Here it is shown how the pressure can be found at which the density of HfSi2GeO8 (Pmmm) equals 6.70 g/cm³ to within 0.02 g/cm³. Each run is a calculation with PBEsol in GPAW. Calculations can be run only at the following settings: 0, 5, 10 and 20 GPa.

The search is started at 0 GPa, where 6.25 g/cm³ is obtained. So far the result is too low. It is known that pressure raises the density. Accordingly, 10 GPa is tried next, and 6.49 g/cm³ is obtained. A straight line through the last two runs reaches the target at about 18.7 GPa. The nearest setting available is 20 GPa, where 6.69 g/cm³ is obtained. This is within the tolerance, so the search is complete.